At which share of Ni replaced by Pt does AlNi (CsCl type) reach a mean nearest-neighbour distance of 2.616 Å, within 0.009 Å? We answer that by running PBEsol calculations in VASP 6.6.1. The runs are limited to 0, 25, 50, 75 and 100 %, with nothing in between.

At 50 %, the result is 2.582 Å. The value is below the target, but one run doesn't tell us which way to move. At 25 % we get 2.532 Å. A linear estimate based on the last two runs says about 67 %. The nearest setting we have is 75 %, giving 2.616 Å. That's within the tolerance of the target, so we can stop here.